For HgPt2Se3 (P-3m1), the share of Pt replaced by Au is adjusted until the density of states near the Fermi level comes to 0.186 states/eV per atom, within 0.006 states/eV per atom. The density of states near the Fermi level is calculated with PBE in SIESTA. The input structures had been relaxed with r2SCAN. Runs are available only at 0, 8.33, 12.5 and 25 %.

At 12.5 %, the first run gives 0.223 states/eV per atom.

This is too high. One run does not show which way to go, so a second run is made at 8.33 %. It gives 0.184 states/eV per atom. This value lies close enough to the target of 0.186 states/eV per atom. The search is complete.